Which of 13 crystals that contain niobium comes to a formation energy of -0.35 eV/atom, give or take 0.05 eV/atom? To find out, PBEsol calculations in GPAW are run for one candidate at a time.

The following table gives, for each candidate, the volume per atom obtained in earlier calculations.

```
candidate  structure  volume per atom (Å³)
Ta3Nb5          Pmmm                 17.55
NbVC           I-4m2                 12.63
NbCo2Ag        Pm-3m                 13.55
TiNb            Cmmm                 16.89
NbMo       CsCl type                 16.26
TiNbGe         P-62m                 16.09
Ta2NbWGe8       Pmmm                 15.65
HfNbSiGe      P2_1/m                 16.51
Nb4AlC3     P6_3/mmc                 12.68
NbAlCoRh        P4mm                 13.42
AgNbO3        P4/mbm                 11.91
Nb2Mo3          C2/m                 16.07
NbN        rock salt                 10.44
```

Among crystals that contain niobium, a larger volume per atom has generally gone together with a higher formation energy in earlier results, which helps to decide which candidate to try.

Starting with NbN, the calculation gives -1.20 eV/atom. Since the result lies below the target, the next candidate should have a larger volume per atom. The crystal NbCo2Ag, with 13.55 Å³, gives 0.10 eV/atom. By a linear estimate from the last two results, the target corresponds to a volume per atom near 12.47 Å³. The closest remaining candidate is NbVC (12.63 Å³), which yields -0.36 eV/atom. The result lies within the allowed deviation from the target, and this crystal ends the search.